Which of 11 crystals that contain magnesium has a band gap of 5.7 eV, within 0.1 eV? To find out, the band gap is calculated with r2SCAN+D3(BJ) in VASP for one candidate at a time. Before these calculations, the structures were relaxed with a different method, r2SCAN. Before the search begins, the mean atomic mass is known for all candidates. The values are listed below.

```
candidate	mean atomic mass (u)
MgCdAsCl (P3m1)	61.77
MgSnAsP (I2_12_12_1)	62.23
Mg2ZnCu3S6 (P2/m)	41.42
Mg2SnO4 (Imma)	33.05
MgPbAsP (I2_12_12_1)	84.35
Mg3HgSe2S2 (Pmm2)	61.95
MgZnGa2In2O8 (Pm)	41.91
MgO (rock salt)	20.15
MgHgSe2 (R3m)	95.71
MgZn4O5 (R-3m)	36.58
Mg3Cu3Bi4 (P-43m)	109.95
```

Earlier results for crystals that contain magnesium show that those with a higher mean atomic mass mostly have a smaller band gap. We use this to guide the choice among the candidates.

1. For MgZn4O5, the first candidate, the calculation yields 2.0 eV.
2. To raise the value, the next candidate is MgO, with a lower mean atomic mass, namely 20.15 u. Its result is 5.7 eV.

The result agrees with the target within the tolerance, so the search ends with this crystal.